The aim of this search is to find the pressure at which the lattice parameter c of CO2 (R-3c) reaches 11.76 Å, within 0.05 Å. Each setting is checked by a calculation with HSE06+D3 in VASP 6.6.1. The available settings are 0, 1, 2, 3 and 4 GPa, and runs at any other setting are not possible.

The search begins at 0 GPa, where the calculation gives 12.41 Å. The value obtained so far is too high. Because pressure usually shortens the lattice parameters, the search moves to 2 GPa, which gives 11.77 Å. The value is close enough to the target, and the workflow ends the search at this point.